**Computational search for a given minimum direct gap in crystals that contain oxygen**

The minimum direct gap of 14 crystals that contain oxygen is computed candidate by candidate at the PBE level in VASP 6.6.1 until a value of 4.0 eV within 0.1 eV is obtained.

The formation energy of each candidate, as known from earlier calculations, is listed in the following table.

```
candidate    structure  formation energy (eV/atom)
ZrSnO4            Pnc2                       −2.51
BeGa2O4         P2_1/m                       −2.07
YMgGaO4           I4mm                       −2.43
ZrTiGe2O6         I4mm                       −2.23
Si3CO8            Cmmm                       −1.71
NaScSn2O6        I-42m                       −1.94
LiAuO           I4/mmm                       −1.01
ZrHfO4          I4_1/a                       −3.47
KNaBi2O6            R3                       −1.17
GaI3O9            P6_3                       −0.64
RbScHf2O6         Amm2                       −3.11
Zr3HfO8           C222                       −3.48
Li3NbTe4O12         P1                       −1.58
La5AlO9             R3                       −3.34
```

Among crystals that contain oxygen, a smaller minimum direct gap has mostly been found together with a higher formation energy in earlier work. The selection is guided accordingly.

For ZrSnO4, chosen as the starting candidate, the minimum direct gap is found to be 2.9 eV. A lower formation energy is sought next because the value is too low, and Zr3HfO8, with a formation energy of −3.48 eV/atom, gives 4.0 eV. The target of 4.0 eV is thus met by this crystal, and no further candidates were examined.